The search covers 10 crystals of space group P3m1 that contain hydrogen. Goal: a minimum direct gap of 3.31 eV, within 0.10 eV. Each candidate is run separately with r2SCAN in GPAW 26.7.0.

The volume per atom of every candidate is known from earlier calculations and listed below.

| candidate | volume per atom (Å³) |
|---|---|
| KLaMgH6 | 11.7 |
| SrAlGeH | 19.5 |
| CaGaSiH | 17.2 |
| BaGaGeH | 21.5 |
| SrGaGeH | 19.3 |
| SrGaSiH | 18.9 |
| CsMgBiH6 | 19.9 |
| KMgBiH6 | 16.0 |
| SrGaSnH | 22.1 |
| BaAlGeH | 21.7 |

In earlier results on crystals of space group P3m1 that contain hydrogen, volumes per atom and minimum direct gaps mostly move in opposite directions: a larger volume per atom, a smaller minimum direct gap. That guides the choice. A first run on CaGaSiH returns a minimum direct gap of 1.60 eV. Too low. A crystal with a smaller volume per atom comes next: KLaMgH6, at 11.7 Å³. It gives 3.35 eV. This is the crystal that was looked for.